# Finding the biaxial strain in the (100) plane at which ZrHfGe2O8 (I-4) reaches a target density

In this protocol the biaxial strain in the (100) plane is varied until the density of ZrHfGe2O8 (I-4), calculated with PBE in VASP 6.6.1, matches 6.877 g/cm³ within 0.010 g/cm³. Runs are available at 0, +1, +2 and +3 % and at no other setting.

We begin at 0 %, where the calculation yields 7.054 g/cm³. As the current result is too high and stretching a crystal usually lowers its density, the search continues on the side this indicates, with +1 %. That run gives 6.968 g/cm³. The linear estimate from the last two runs places the target at roughly +2.1 %, so the next run is made at +2 %, the nearest setting available. It gives 6.883 g/cm³. The target of 6.877 g/cm³ is thus met within the tolerance, which concludes the search.